Among 9 films that contain mercury, we seek an ionisation energy of 4.987 eV, within 0.020 eV. Each trial is one PBE calculation in GPAW. From earlier calculations, the candidates have the following values of mean nearest-neighbour distance.

```
candidate,crystal structure,film,mean nearest-neighbour distance (Å)
ZnHgSe2(10-10),P6_3mc,3.7 Å,2.464
CdHgSeS(11-20),–,"9 Å, S at the surface",2.540
Hg3TeS2(110),–,"7 Å, S at the surface",2.656
ZnHgS2(11-20),R3m,8.1 Å,2.365
ZnHgTeSe(11-20),R3m,6.6 Å,2.571
Cu2HgI4(101),I-42m,11.1 Å,2.612
CdHgTeSe(11-20),R3m,9.1 Å,2.694
HgTe(110),zinc blende,7.0 Å,2.824
ZnHg2SeS2(11-20),P3m1,6.2 Å,2.448
```

Earlier results for films that contain mercury show that a larger mean nearest-neighbour distance mostly goes with a lower ionisation energy. This guides the choice. Calculating CdHgSeS(11-20) first yields an ionisation energy of 5.738 eV. Since the value is too high, HgTe(110) follows, its mean nearest-neighbour distance being larger at 2.824 Å. It yields 4.980 eV. This is the crystal sought, found after two runs.